The aim here is to find the share of Cd replaced by Ag at which SrCd2AsP (P4mm) has a lattice parameter a of 4.3487 Å, within 0.0030 Å, using PET-MAD-S 1.6 calculations in UPET. The permitted settings are fixed at 0, 8.33, 12.5 and 25 %, and no other values can be requested.

At 0 %, the initial run yields 4.4108 Å.
The first run used a setting at the end of the available range, and its result was too high. Only settings on one side therefore remain, and the next to try is 8.33 %, which gives 4.3945 Å.
A linear estimate from the last two results puts the target at roughly 31.7 %, so the next run is at 25 %. It gives 4.3479 Å.
That is within the tolerance of the target value, and no further runs are needed.